Which pressure gives Al2CO (P-6m2) the wanted lattice parameter c

Here is how I found the pressure at which Al2CO (P-6m2) has a lattice parameter c of 4.006 Å, to within 0.002 Å. All runs were done with r2SCAN in VASP. The settings open to us are 0, 3, 6 and 9 GPa, and no other values can be run.

The first setting was 0 GPa, with a result of 4.051 Å. Since the value was too high and pressure usually shortens the lattice parameters, the sensible next step was 6 GPa. It gave 4.020 Å.

A linear estimate from the last two runs gives roughly 8.7 GPa, and since 9 GPa is the nearest available setting, I ran that and obtained 4.006 Å. Since this lies within the tolerance, the search was complete after three runs.